Ca2AlCd2As (P-6): biaxial strain in the (0001) plane needed for a given density

Goal: find the biaxial strain in the (0001) plane at which the density of Ca2AlCd2As (P-6) reaches 4.855 g/cm³, within 0.005 g/cm³. Calculated with PBEsol in VASP 6.6.1. Settings are limited to -1, -0.5, 0, +0.5 and +1 %. Other values cannot be run.

Initial setting +1 %. Got 4.832 g/cm³. Value too low at this point. Stretching a crystal usually lowers its density, so we try +0.5 % next. The run gives 4.855 g/cm³. Close enough to 4.855 g/cm³. Search done after two runs.